The search covers 8 crystals that contain titanium. The goal is an elastic constant C33 of 503.5 GPa, within 10.0 GPa. One by one, candidates get an LDA calculation in Quantum ESPRESSO 7.5. Earlier calculations supply one number per candidate: its formation energy. The table gives these numbers.

| candidate | formation energy (eV/atom) |
|---|---|
| HfTi2C3 (I4/mmm) | −0.909 |
| Ti2VC3 (I4/mmm) | −0.798 |
| TiAlN2 (P4/mmm) | −1.737 |
| Ti2PtW (P4/mmm) | −0.577 |
| TiSi4C5 (R3m) | −0.194 |
| Hf2TiC3 (P-3m1) | −0.958 |
| HfTiN2 (P-6m2) | −2.083 |
| TiSiC2 (P3m1) | −0.109 |

The choice follows a trend seen in earlier results for crystals that contain titanium. In these crystals, the elastic constant C33 mostly falls as the formation energy rises. A higher formation energy usually means a lower elastic constant C33.

1. Ti2PtW comes first. It gives 328.3 GPa.
2. To bring the value up, we need a lower formation energy. HfTiN2 has −2.083 eV/atom and gives 635.5 GPa.
3. To bring the value down, we need a higher formation energy. Hf2TiC3 has −0.958 eV/atom and gives 497.9 GPa.

This crystal is the one that was sought, and the search stops.